Finding the thickness of a film with (100) faces that gives TiGeO4 (Pmn2_1) a target electron affinity

At what thickness of a film with (100) faces does the electron affinity of TiGeO4 (Pmn2_1) come to 4.48 eV, within 0.06 eV? To find out, we ran PBEsol calculations in VASP 6.6.1 at several settings. Only the settings 4.4, 5.8, 7.3 and 8.7 Å are available for runs, so the search is limited to these.

Starting from 4.4 Å, the result is 5.71 eV. The first run used the setting at the very end of the range, and its result came out too high. That leaves only the settings on one side of it, so the next run used 5.8 Å, which gave 5.04 eV. Since the last run approached the target without reaching it, we move on to 7.3 Å and obtain 4.48 eV. This meets the tolerance, and the search is finished.